For Y2Sc3Al2InN8 (Pmm2), the shear strain between [100] and [010] is changed until the minimum direct gap comes to 0.98 eV, within 0.01 eV. Method: r2SCAN. Program: VASP. Runs are available only at 0, +1.8, +3.6 and +5.4 %.

The first run is at 0 %. It gives 1.11 eV. Since the first value was too high and came from an end setting, the search can only move one way. It moves to +3.6 %, which gives 1.04 eV.

By a straight line through the last two results, the target lies near +6.7 %. So the next run is at +5.4 %. It gives 0.98 eV. That is close enough to 0.98 eV. Search done after three runs.